Finding the pressure at which ZnGeSeS (P-6m2) reaches a given lattice parameter a

The problem is to find the pressure at which the lattice parameter a of ZnGeSeS (P-6m2) reaches 3.725 Å, within 0.010 Å. Calculations with rev-vdW-DF2 in VASP are used to answer it. Only the settings 0, 1.5, 3 and 6 GPa may be used for runs. Intermediate values are not accessible.

At 0 GPa, the initial run gives 3.814 Å.

We know from physics that pressure usually shortens the lattice parameters. With the present value too high, the appropriate next setting is 1.5 GPa, and the calculation there gives 3.783 Å.

Drawing a straight line through the two most recent points, we expect the target at roughly 4.3 GPa. The closest setting we can use is 3 GPa. It gives 3.753 Å.

The last step went in the right direction but not far enough, so we go further, to 6 GPa. This gives 3.695 Å.

The settings 3 GPa and 6 GPa are neighbours, and their results bracket the target of 3.725 Å. Neither result, however, lies within the tolerance. The closer of the two is 3 GPa, with 3.753 Å. A straight line between the two results reaches the target at about 4.4 GPa.